Runs in GPAW with PBEsol are used to find the biaxial strain in the (010) plane at which the mean nearest-neighbour distance of SnSiO4 (Cmmm) comes to 1.8625 Å, to within 0.0030 Å. No setting other than -1.2, 0, +1.2 and +2.4 % can be run.

Starting at 0 %, the value comes out at 1.8436 Å. So far the result is too low. It is known that stretching a crystal usually moves its atoms apart. The search therefore moves to +2.4 %, which gives 1.8814 Å. A straight line through the last two runs reaches the target at about +1.2 %. The nearest available setting, +1.2 %, gives 1.8625 Å. This lies close enough to the target of 1.8625 Å, and the search stops after three runs.